The question is at which biaxial strain in the (0001) plane the band gap of MoS2 (P6_3/mmc) reaches 0.77 eV, within 0.02 eV. Calculations with rev-vdW-DF2 in Quantum ESPRESSO 7.5 answer it. Calculations are available only at -1.5, 0, +1.5 and +3 %, so the answer must be chosen from these settings.

At 0 %, the starting point, the result is 0.85 eV. This is too high, and one run does not show which way to go, so a second run follows at -1.5 %. It gives 0.91 eV.

A linear estimate places the target at about +2.0 %. At +1.5 %, the nearest available setting, the result is 0.77 eV. This agrees with the target of 0.77 eV within the tolerance, so the search ends after three runs.